In search of the right strain along a shortest lattice vector under uniaxial stress: the minimum direct gap of WSeS (single layer)

At which strain along a shortest lattice vector under uniaxial stress does the minimum direct gap of WSeS (single layer) reach 1.97 eV, within 0.01 eV? Calculations with GFN1-xTB in tblite are used to answer this question. Within this study, a crystal can be computed at 0, +1, +2 and +4 % only.

A first calculation at +1 % yields 2.04 eV.

The value exceeds the target. Since one point alone gives no direction, a further run follows at +2 %, yielding 1.97 eV.

The value is acceptably close to 1.97 eV, and no further runs are required.